## A search among single layers that contain sulfur for a prescribed ionisation energy

Calculations with r2SCAN+SOC in the unnamed code are used to identify which of 10 single layers that contain sulfur has an ionisation energy of 5.857 eV, within 0.040 eV. The candidates are treated one at a time.

The following table lists the band gap of the candidates, taken from earlier calculations.

| candidate | band gap (eV) |
|---|---|
| NbReS4 | 1.19 |
| ZrS2 | 1.54 |
| PtS2 | 2.01 |
| Cu2SO4 | 2.40 |
| WS2 | 1.66 |
| HfSeS | 1.12 |
| Au2SO4 | 2.02 |
| TiSn3SeS7 | 0.78 |
| TiS2 | 0.31 |
| WMoS4 | 1.66 |

The choice is guided by earlier results for single layers that contain sulfur, in which those with a larger band gap mostly have a lower ionisation energy. Starting with TiS2, the calculation gives an ionisation energy of 6.078 eV. The result lies above the target. Moving to a larger band gap, the next candidate is TiSn3SeS7, at 0.78 eV, and it gives 6.752 eV. The result for TiSn3SeS7 moved away from the target, contrary to the rule of thumb, so the band gap is evidently not the only factor. The search continues. As the value exceeds the target, the next candidate is chosen with a larger band gap. This is PtS2 (2.01 eV), which yields 6.590 eV. With the value too high, Cu2SO4 is chosen next for its larger band gap of 2.40 eV. Its result is 5.432 eV. A straight line through the last two results puts the target at a band gap of about 2.26 eV. Au2SO4 comes nearest among those left, at 2.02 eV. It gives 5.893 eV. Having reached the target after five runs, the search ends with this crystal.